**Target electron affinity among films with (110) faces**

Among 14 films with (110) faces, I search for an electron affinity of 5.19 eV within 0.10 eV, using LDA in PySCF for one candidate after another. Before these calculations, the structures were relaxed with PBEsol.

From earlier calculations, I already have the band gap for every candidate:

| candidate | crystal structure | film | band gap (eV) |
|---|---|---|---|
| Cd2SeS(110) | – | 8 Å, S at the surface | 0.3 |
| CsI(110) | CsCl type | 6.4 Å | 3.4 |
| GaP(110) | zinc blende | 7.7 Å | 1.1 |
| CsCl(110) | CsCl type | 5.8 Å | 4.3 |
| InAs(110) | zinc blende | 4.3 Å | 1.5 |
| SnSe(110) | rock salt | 4.2 Å | 1.1 |
| Hg2SeS(110) | – | 9 Å, S at the surface | 0.6 |
| Hg2TeSe(110) | – | 9 Å, Te at the surface | 0.5 |
| In3As2P(110) | C222_1 | 17.1 Å | 0.8 |
| CdSe(110) | zinc blende | 6.5 Å | 1.4 |
| PbTe(110) | rock salt | 11.4 Å | 0.2 |
| Pb2TeS(110) | P4/mmm | 12.6 Å | 0.5 |
| AgGaS2(110) | I-42d | 6.0 Å | 1.8 |
| HgSe(110) | – | 9 Å, Se at the surface | 0.6 |

Among films with (110) faces, those with a larger band gap have mostly shown a smaller electron affinity in earlier results. I relied on this when selecting candidates. I start with AgGaS2(110), whose electron affinity comes out at 4.37 eV. Too low, so next comes In3As2P(110) with a smaller band gap of 0.8 eV, giving 4.20 eV. Contrary to the rule of thumb, In3As2P(110) took the value further from the target. The band gap clearly does not decide everything, and I go on. Since the value is below the target, I choose Cd2SeS(110), whose band gap is smaller at 0.3 eV. Its result is 5.21 eV. With this result, the search is complete. This is the crystal I was after.